Among 9 crystals of four elements, I searched for the one whose transverse speed of sound is 3.19 km/s, with a tolerance of 0.06 km/s. I calculated the transverse speed of sound for each candidate in turn using PET-MAD-S 1.6 in UPET 0.3.1. For each candidate, the volume per atom is known from earlier calculations, as shown in the following table.

<table>
<tr><th>candidate</th><th>volume per atom (Å³)</th></tr>
<tr><td>Al3In3PN5 (P3m1)</td><td>14.3</td></tr>
<tr><td>NaSc2AgSe4 (P4/mmm)</td><td>21.5</td></tr>
<tr><td>TiNbAlC (P-6m2)</td><td>14.1</td></tr>
<tr><td>Y2GaBAs4 (Pm)</td><td>22.4</td></tr>
<tr><td>ZrHfNb2N4 (P-6m2)</td><td>11.2</td></tr>
<tr><td>Ga2In2SbP3 (R3m)</td><td>24.9</td></tr>
<tr><td>LiMgAlF6 (P312)</td><td>9.7</td></tr>
<tr><td>Ta2Nb2WC5 (R-3m)</td><td>11.0</td></tr>
<tr><td>WMoBiP3 (Cm)</td><td>17.1</td></tr>
</table>

Earlier results for crystals of four elements show that those with a larger volume per atom mostly have a lower transverse speed of sound. I used this to guide my choice.

1. The search started with Ta2Nb2WC5, whose transverse speed of sound turned out to be 3.38 km/s.
2. Since the result was above the target, I moved to a larger volume per atom and tried ZrHfNb2N4 (11.2 Å³), which gave 4.33 km/s.
3. With ZrHfNb2N4, the search moved away from the target instead of closer, so the volume per atom is not all that counts. I still went on with the search. Because the result was too high, I looked for a larger volume per atom and chose WMoBiP3 at 17.1 Å³. I got 3.20 km/s.

So this is the crystal I was searching for, and I stopped at this point.